We now seek, among 9 crystals that contain germanium, a crystal with a shear modulus of 99 GPa, allowing 4 GPa. The shear modulus is obtained with rigid-ion Morse in LAMMPS 22 Jul 2025 for one candidate after another. Previous calculations provide the mean nearest-neighbour distance for all candidates. They are shown in the table that follows.

| candidate | structure | mean nearest-neighbour distance (Å) |
|---|---|---|
| Zn2GeSnO6 | C2/m | 1.92 |
| Si3GeO8 | C2 | 1.61 |
| SiGeSn2O8 | Cmm2 | 1.90 |
| MgGe2O5 | P-1 | 1.80 |
| Si3Ge2O10 | Imm2 | 1.63 |
| MgZnGe4O10 | Amm2 | 1.82 |
| Zr3GeO8 | Cmmm | 1.99 |
| SiGeO4 | P2_1/c | 1.83 |
| SiGeSn2O8 | P2_1 | 1.90 |

Among crystals that contain germanium, a larger mean nearest-neighbour distance has mostly gone together with a higher shear modulus in earlier results, and the search makes use of this.

1. We begin with SiGeO4 and obtain 153 GPa.
2. To bring the value down, we move to a smaller mean nearest-neighbour distance and take Si3Ge2O10, at 1.63 Å. The calculation gives 26 GPa.
3. To bring the value up, we move to a larger mean nearest-neighbour distance and take MgZnGe4O10, at 1.82 Å. The calculation gives 88 GPa.

After three runs, the search stops here with nothing found. Read together with the rule that guided the choice of candidates, the results place the mean nearest-neighbour distance of the wanted crystal between 1.82 Å and 1.83 Å. No candidate that remains untried has a mean nearest-neighbour distance in that interval, and the nearest value obtained was 88 GPa, for MgZnGe4O10.